The aim is to find the biaxial strain in the (001) plane at which NaInO (P4/mmm) has a mean nearest-neighbour distance of 2.284 Å, within 0.001 Å. Method: PBE+rVV10L in VASP 6.6.1. Calculations can be done at -2.4, -1.2, 0, +1.2 and +2.4 % and at no other setting.

First run: 0 %, result 2.296 Å. −2.4 % comes next, because stretching a crystal usually moves its atoms apart and the value so far is too high. It gives 2.284 Å. This is within the tolerance of the target, so the search ends.